At which strain along [0001] under uniaxial stress does MgGeN2 (P3m1) reach a mean nearest-neighbour distance of 1.880 Å, within 0.001 Å? This is determined by calculations with PBEsol in GPAW. The data set contains runs at -1.5, 0, +1.5 and +3 % and at no other settings.

The search starts at +1.5 %, which gives 1.887 Å.

The current value is too high. Since stretching a crystal usually moves its atoms apart, the next setting is -1.5 %, which gives 1.880 Å.

This value meets the target within the tolerance, and the search is finished after two runs.